The density of Zn2PdRu (Pmm2) is to reach 10.65 g/cm³ within 0.01 g/cm³. The biaxial strain in the (010) plane needed is found by calculations with LDA in GPAW 26.7.0. Runs are possible only at -0.5, 0, +0.5 and +1 %.

Run 1 at 0 %: 10.60 g/cm³. Current value: too low. Because stretching a crystal usually lowers its density, the search moves to -0.5 % and obtains 10.65 g/cm³. The search is complete after two runs, as this result lies within tolerance.